Screening point defects in crystals that contain aluminium for a target substitution energy

Among 10 point defects in crystals that contain aluminium, one with a substitution energy of 3.4 eV, within 0.2 eV, was sought. Candidates were calculated one after another with r2SCAN, using the unnamed plane-wave code. Values of distance to the site's neighbours from earlier calculations were available for all candidates and are given below.

\begin{tabular}{lrrr}
\hline
candidate & crystal structure & defect & mean distance to neighbours (Å) \\
\hline
MnAl2FeRh4 & P4/mmm & Mg-doped, cell of 32 atoms & 2.62 \\
CaAl2O4 & P2\_1/m & Ti-doped, cell of 56 atoms & 2.00 \\
Ga3AlN4 & P3m1 & S-doped, cell of 32 atoms & 2.28 \\
Sr3Al2O6 & I4/mmm & S-doped, cell of 44 atoms & 2.22 \\
LaAlO3 & R-3c & Ga-doped, cell of 40 atoms & 1.96 \\
AlNi7 & Fm-3m & Cd-doped, cell of 32 atoms & 2.56 \\
Al3Ir & P6\_3/mmc & Cu-doped, cell of 48 atoms & 2.70 \\
AlGa5N6 & P3m1 & Pb-doped, cell of 48 atoms & 2.21 \\
Al2GaP3 & P3m1 & Zn-doped, cell of 24 atoms & 2.37 \\
Al4SbAsP2 & Pm & Sn-doped, cell of 32 atoms & 2.60 \\
\hline
\end{tabular}

In earlier results for point defects in crystals that contain aluminium, those with a larger distance to the site's neighbours tended to have a lower substitution energy. Candidates were chosen with this in mind.

Zn-doped Al2GaP3 was calculated first. Its substitution energy was 1.2 eV. The result was too low, so a crystal with a smaller distance to the site's neighbours was taken next: Ga-doped LaAlO3, whose distance to the site's neighbours is 1.96 Å. It gave 3.4 eV. With this result the crystal sought was found, and no further candidates were calculated.